The aim here is to find the strain along [0001] under uniaxial stress at which GaInAsN (R3m) has a volume per atom of 19.760 Å³ to within 0.020 Å³. We address this with SevenNet-l3i5 in SevenNet. Runs are available at -2, -1, 0, +1 and +2 % and at no other settings.

Our first calculation was done at 0 %. It yields 19.554 Å³. The value so far is too low. Since stretching a crystal usually gives it more volume, the next run moved to +1 %, which gave 19.659 Å³. From a straight line through the last pair of results, the target should be reached near +2.0 %. The nearest setting available to us is +2 %, and it yields 19.765 Å³. This is close enough to 19.760 Å³ to satisfy the tolerance, and the search stops at this point.